**Finding the strain along [110] under uniaxial stress that gives SiC (zinc blende) a chosen mean nearest-neighbour distance**

Here the task is to find the strain along [110] under uniaxial stress that brings the mean nearest-neighbour distance of SiC (zinc blende) to 1.8729 Å, with a tolerance of 0.0009 Å. The runs are done with r2SCAN in GPAW 26.7.0. Runs are possible at -2, -1, 0, +1 and +2 %, and at no other settings.

I begin at 0 %, which gives 1.8894 Å. I have a value that is too high. Because stretching a crystal usually moves its atoms apart, the next setting to try is -2 %, and it yields 1.8732 Å. This is close enough to the target of 1.8729 Å, and the search ends after two runs.